Using PBE in the unnamed code, we calculated the volume per atom of one candidate at a time, looking among 12 crystals of two elements for a value of 28.7 Å³ within 2.0 Å³.

For every candidate, the mean atomic mass had been known beforehand. The table below gave it.

<table>
<tr><th>candidate</th><th>structure</th><th>mean atomic mass (u)</th></tr>
<tr><td>K3Sc</td><td>Cu3Au type</td><td>41</td></tr>
<tr><td>Al3Ag4</td><td>P6/mmm</td><td>73</td></tr>
<tr><td>Ga4O</td><td>P-6m2</td><td>59</td></tr>
<tr><td>RhN</td><td>Imm2</td><td>58</td></tr>
<tr><td>InAs</td><td>CsCl type</td><td>95</td></tr>
<tr><td>KRu</td><td>rock salt</td><td>70</td></tr>
<tr><td>AlN</td><td>I-4m2</td><td>20</td></tr>
<tr><td>BeB12</td><td>Pm-3m</td><td>11</td></tr>
<tr><td>BeTe3</td><td>P-4m2</td><td>98</td></tr>
<tr><td>Ba4Te3</td><td>Pm-3m</td><td>133</td></tr>
<tr><td>Al2Cu</td><td>P4/m</td><td>39</td></tr>
<tr><td>BiTe3</td><td>R3m</td><td>148</td></tr>
</table>

Earlier data on crystals of two elements showed a higher mean atomic mass mostly paired with a larger volume per atom. The next candidate was chosen with this in mind. For the first candidate, BiTe3, the calculation gave 33.5 Å³. The last value exceeded the target, so Ba4Te3, with its lower mean atomic mass of 133 u, was calculated next, giving 49.2 Å³. The result for Ba4Te3 moved away from the target, against the rule of thumb, so mean atomic mass was not all that counted. The search went on. Since the last result was too high, a candidate with a lower mean atomic mass was taken. For Al3Ag4 (73 u), 18.3 Å³ was obtained. Drawing a straight line through the last two results, we estimated that the target lay at a mean atomic mass of about 93 u. The closest remaining candidate was InAs (95 u), which gave 22.9 Å³. The last value fell short of the target, so BeTe3, with its higher mean atomic mass of 98 u, was calculated next, giving 30.4 Å³. This crystal fell within the tolerance, so the search was complete after five runs.